At which biaxial strain in the (100) plane does the strain normal to the plane of Fe4Ge7Sn (Amm2) reach 1.91 %, within 0.20 %? Calculations with SevenNet-l3i5 in SevenNet 0.13.0 are used to answer this. Calculations are available at -2, -1, +1 and +2 % and at no other settings.

The first run, at -1 %, gives 0.97 %. With the current result too low, the next step follows from the fact that a crystal that is stretched in a plane usually gets thinner across it. That step is -2 %, and its value is 2.00 %. This lies within the tolerance of the target, and the search ends after two runs. Between the calculated points, interpolation gives about -1.91 % as the setting for exactly 1.91 %.